Among 8 crystals that contain magnesium, one with an effective hole mass of 0.90 mₑ, within 0.07 mₑ, is sought. Calculations use LDA in CP2K, one candidate per run. Crystal structures were relaxed beforehand with PBEsol. The band gap of each candidate is known from earlier calculations and is listed below.

| candidate | structure | band gap (eV) |
|---|---|---|
| Mg6Te2SeS3 | P3m1 | 1.079 |
| MgGeO3 | R-3 | 3.758 |
| Mg3Zn5O8 | Cm | 1.387 |
| MgAl2O4 | spinel | 5.104 |
| Ca2Mg3CdSb4 | Cm | 0.575 |
| MgTlCl3 | P6_3/mmc | 4.059 |
| MgZn4Hg3S8 | Pm | 0.538 |
| Mg3CdO4 | Pm | 1.570 |

Earlier results for crystals that contain magnesium mostly pair a larger band gap with a larger effective hole mass. The next candidate is chosen on that basis.

First run: Mg6Te2SeS3, giving 0.46 mₑ. Mg3CdO4 follows, chosen for its larger band gap of 1.570 eV. Result: 1.07 mₑ. From a straight line through the last two points, the target lies at a band gap of roughly 1.433 eV. Mg3Zn5O8, with 1.387 eV, comes closest and gives 0.67 mₑ. The search rule, applied to the data collected, narrows the required band gap to between 1.387 eV and 1.570 eV. None of the candidates still untested lies inside these limits. Mg3CdO4 came closest, with 1.07 mₑ. The search is therefore stopped without a crystal that meets the target of 0.90 mₑ.